We look for the pressure that brings the mean nearest-neighbour distance of ZnTe (zinc blende) to 2.5716 Å, with a tolerance of 0.0030 Å. The calculations use PBEsol as implemented in Quantum ESPRESSO. Runs can be carried out at 0, 1, 2, 3 and 4 GPa but not in between or beyond these settings.

A first calculation at 0 GPa yields 2.6260 Å.

It is well established that pressure usually brings the atoms closer together. With the current value too high, the sensible next choice is 2 GPa, and it yields 2.5963 Å.

A linear estimate from the last two results puts the target near 3.7 GPa. We therefore run at 4 GPa, the closest available setting, and obtain 2.5706 Å.

That is within the tolerance, so the search stops here.